## Finding the biaxial strain in the (001) plane at which TaNbSe8 (P422) reaches a chosen volume per atom

The question here is at which biaxial strain in the (001) plane the volume per atom of TaNbSe8 (P422) reaches 24.2 Å³, within 0.1 Å³. Calculations with PBE in SIESTA 5.4.2 answer it. One thing to be aware of is that the setting cannot be varied freely. Runs are possible at 0, +0.8, +1.6 and +2.4 % and at no other values.

I started at 0 %, which gives 23.8 Å³. The current result is too low, and stretching a crystal usually gives it more volume. Putting those two together, the next setting to try was +1.6 %. It gave 24.5 Å³. A straight line through the last two runs reaches the target at about +0.91 %. The nearest setting available is +0.8 %, which gives 24.2 Å³. That is close enough to 24.2 Å³, so no further runs were needed.

The table below collects all of these runs, in the sequence in which they were carried out.

```
strain (%)	volume per atom (Å³)
0	23.8
1.6	24.5
0.8	24.2
```